The task is to find the biaxial strain in the (010) plane at which the volume per atom of ZrSi5N8 (Pm) reaches 12.54 Å³, within 0.04 Å³. Calculations with GFN1-xTB in tblite answer this. Calculations are available only at -1.5, 0, +1.5 and +3 %.

The first run is at +1.5 %. It gives 12.27 Å³. A result that is too low calls for a change of setting. The change is chosen because stretching a crystal usually gives it more volume. +3 % is taken next. It yields 12.54 Å³. The result matches the target of 12.54 Å³ within the tolerance. No further run is needed.